At what biaxial strain in the (10-10) plane does the in-plane stress of Zn5CdSeS5 (P3m1) come to 0.933 GPa, within 0.200 GPa? To answer this, we carried out Stillinger-Weber calculations with LAMMPS 22 Jul 2025. The setting can take only the values -1.6, -0.8, +0.8 and +1.6 %, and no other values were available for the calculations.

The search begins at −0.8 %, with a result of −1.090 GPa. At this point the value is too low. It is known that more stretching needs more tensile stress. Following this, we chose +0.8 %, which gives 1.040 GPa. This is within the tolerance of the target, and the search ends here. An interpolation between the runs places the exact target of 0.933 GPa at about +0.720 %.